Finding a crystal with a given volume per atom among crystals that contain germanium

Calculations with PBE in VASP 6.6.1 were run on 11 crystals that contain germanium, one at a time, to find one whose volume per atom reached 20.2 Å³ within 0.4 Å³. The mean atomic mass of each candidate was already known:

```
candidate   structure  mean atomic mass (u)
Zn4GeO5           R3m                 41.41
V4MnGeB2       I4/mcm                 44.12
Mg2WGeO6           R3                 40.11
Ti4Si3Ge           R3                 43.54
Ge3Pb            P3m1                106.27
Si2Ge3PbN8         Pm                 42.38
NbGe        rock salt                 82.77
Pd6Si2Ge          P-6                 85.26
SiGeN2O          P2_1                 28.95
Tb2CoGe2         C2/m                104.41
SiGeO4           Pmmm                 27.45
```

Among crystals that contain germanium, a higher mean atomic mass had mostly gone with a larger volume per atom in earlier results. The search was steered by this.

1. A first calculation on SiGeN2O gave a volume per atom of 13.2 Å³.
2. Result too low. Moved to a higher mean atomic mass with Pd6Si2Ge (85.26 u): 14.8 Å³.
3. The last result was below the target. Next was Ge3Pb, chosen for its higher mean atomic mass of 106.27 u, and it gave 28.7 Å³.
4. The last result was above the target. Next was Tb2CoGe2, chosen for its lower mean atomic mass of 104.41 u, and it gave 20.1 Å³.

Its result lay within the tolerance, so this was the crystal looked for. The search ended after four runs.